Goal: the strain along [100] under uniaxial stress where ZrTi3Si8 (C222)'s transverse strain comes to -0.14 %, within 0.01 %. Calculations are done with PBEsol in GPAW. The available settings are -2, -1, +1 and +2 %, and no others.

First run: -1 %. Result: 0.07 %. The result is too high. Recall that a crystal that is stretched in one direction usually shrinks across it. We therefore try +2 % and get -0.14 %. This meets the target -0.14 %. No further runs are needed.